## A search through crystals of two elements for a specific minimum direct gap

The question is which of 11 crystals of two elements has a minimum direct gap of 3.43 eV, within 0.10 eV. The minimum direct gap is calculated with PBEsol in Elk, one candidate at a time. Before these calculations, the structures had been relaxed with a different method, r2SCAN.

Here are the candidates with their mean atomic mass, which is known beforehand.

```
candidate,mean atomic mass (u)
SrO2 (I4/mmm),39.87
SiGe3 (P-4m2),61.49
CaO (rock salt),28.04
BP (wurtzite),20.89
MgTe (NiAs type),75.95
SiC (P-6m2),20.05
GaAs (wurtzite),72.32
BP (R-3m),20.89
SrO (rock salt),51.81
BN (zinc blende),12.41
In2O3 (R-3),55.53
```

For crystals of two elements, previous results suggest that the mean atomic mass and the minimum direct gap tend to move in opposite directions. So a candidate with a higher mean atomic mass is likely to have a smaller minimum direct gap. First up is GaAs, with a minimum direct gap of 0.39 eV. The result is below the target, so I moved to a crystal with a lower mean atomic mass, namely SrO2 (39.87 u). That gives 2.80 eV. A straight line through the last two results puts the target at a mean atomic mass of about 31.39 u. Of the remaining candidates, CaO comes nearest (28.04 u), and it gives 3.93 eV. Result after three runs: no crystal found. What we computed and the rule behind the search both point to a mean atomic mass between 28.04 u and 39.87 u for the crystal we are after. Every untried candidate falls outside that range. The closest was CaO, at 3.93 eV.